**Screening crystals of space group C2/m for minimum direct gap**

Given 14 crystals of space group C2/m, we look for one whose minimum direct gap equals 4.45 eV within 0.20 eV, calculating candidates one by one with AM05 in SIESTA. The mean nearest-neighbour distance of each candidate is known from earlier calculations and is listed below.

```
candidate	mean nearest-neighbour distance (Å)
Pb4Te2SeS	3.073
In2Si2O7	1.733
LaNbSn2O6	2.093
YTaO4	1.968
Sc2Si2O7	1.720
AgAsO2	1.937
ScTaO4	1.934
ScInN2	2.260
AlIn2Cu3O6	1.903
MgV2O6	1.741
LaTaO4	1.997
TlBiSeS	2.963
MgH4Cl2O2	1.360
Y2Si2O7	1.750
```

In earlier results for crystals of space group C2/m, crystals with a larger mean nearest-neighbour distance mostly have a smaller minimum direct gap. This rule, which applies to crystals of space group C2/m, directs the search.

For Pb4Te2SeS, the first candidate, the calculation gives 0.62 eV. The result falls short of the target. We therefore choose LaTaO4, whose mean nearest-neighbour distance is smaller (1.997 Å), and obtain 4.13 eV. Linear estimate from the last two points: a mean nearest-neighbour distance of about 1.899 Å. The closest remaining candidate is AlIn2Cu3O6, at 1.903 Å, which gives 1.16 eV. AlIn2Cu3O6 does not follow the expected trend, and its result lies further from the target. Factors other than the mean nearest-neighbour distance play a part. We continue. A result that is too low calls for a smaller mean nearest-neighbour distance. The candidate MgH4Cl2O2 has 1.360 Å. It yields 5.70 eV. The result exceeds the target. We therefore choose Sc2Si2O7, whose mean nearest-neighbour distance is larger (1.720 Å), and obtain 4.56 eV. The condition is satisfied, and the search is complete after five runs.